This section determines which biaxial strain in the (001) plane brings the volume per atom of InAlSb2 (P-4m2) to 31.01 Å³ within 0.03 Å³, using LDA in SIESTA 5.4.2. Calculations are available only at -2.25, -1.5, -0.75 and 0 %.

A first calculation at -1.5 % yields 30.79 Å³. It is known that stretching a crystal usually gives it more volume. Given a result that is too low, the search continued with 0 %, which gave 31.24 Å³. A linear estimate from the last two runs places the target near -0.77 %. The closest setting that can be used is -0.75 %, and it yields 31.02 Å³. The value falls within the tolerance, which ends the search after three runs.